# Identifying a crystal with a prescribed density among crystals that contain nitrogen

We searched among 11 crystals that contain nitrogen for one with a density of 4.72 g/cm³, within 0.10 g/cm³, calculating the density with PET-OMAD-S+D3(BJ) in UPET for one candidate at a time.

The table below gives the known mean atomic mass for every candidate.

| candidate | structure | mean atomic mass (u) |
|---|---|---|
| GaIn2N3 | Cmc2_1 | 56.9 |
| GaB5P2N4 | Cm | 20.1 |
| ScInBN3 | Cm | 35.4 |
| B4AsN3 | P-43m | 20.0 |
| LuInN2 | I4_1/amd | 79.5 |
| ScGaN2 | P3m1 | 35.7 |
| YSc3InN5 | Cm | 40.9 |
| ScAl3B4N8 | Pm | 17.6 |
| Mg3Al2N4 | C2/c | 20.3 |
| GaAlN2 | R3m | 31.2 |
| Y2Sc4GaN7 | I4mm | 37.5 |

Earlier results for crystals that contain nitrogen show that those with a higher mean atomic mass mostly also have a higher density, and this trend guided the choice among the candidates. The search started with YSc3InN5, whose density comes out as 5.77 g/cm³. This is above the target, so we turned to a crystal with a lower mean atomic mass, namely GaAlN2 (31.2 u), which gives 4.82 g/cm³. This crystal is therefore the one sought, and the search ended after two runs.